### Search among crystals that contain niobium for a prescribed phonon-limited resistivity at 300 K

The phonon-limited resistivity at 300 K of 11 crystals that contain niobium is computed candidate by candidate at the PBEsol level in the unnamed plane-wave code until a value of 4.4 μΩ cm within 0.8 μΩ cm is obtained. The following table lists the candidates together with their Drude plasma energy, taken from earlier calculations.

| candidate | Drude plasma energy (eV) |
|---|---|
| TaNb2CN2 (P-6m2) | 3.995 |
| NbAlCuAg (P4mm) | 4.854 |
| TiNbAl2 (I4/mmm) | 4.733 |
| TiTaNbN3 (Amm2) | 3.256 |
| NbMoGe4 (P4/mmm) | 3.575 |
| NbB2 (I4_1/amd) | 8.164 |
| NbWC (Pmn2_1) | 5.184 |
| NbH2 (fluorite) | 6.039 |
| NbVMo2 (P4/mmm) | 8.086 |
| Nb2W3 (R-3m) | 6.986 |
| NbW2CN2 (P3m1) | 4.345 |

For crystals that contain niobium, it is known from earlier results that the phonon-limited resistivity at 300 K is mostly lower where the Drude plasma energy is higher. This relation is applied when candidates are chosen.

A value of 10.4 μΩ cm is obtained for NbAlCuAg, the first candidate. The value exceeds the target, so a candidate with a higher Drude plasma energy is chosen. For NbWC (5.184 eV), 17.9 μΩ cm is obtained. Against the rule of thumb, NbWC gives a value further from the target. The Drude plasma energy is therefore not the only relevant factor, and further candidates are examined. As the result is too high, NbVMo2 is calculated next, its Drude plasma energy of 8.086 eV being higher. It yields 4.9 μΩ cm. This crystal is therefore the one sought, and the search was ended after three runs.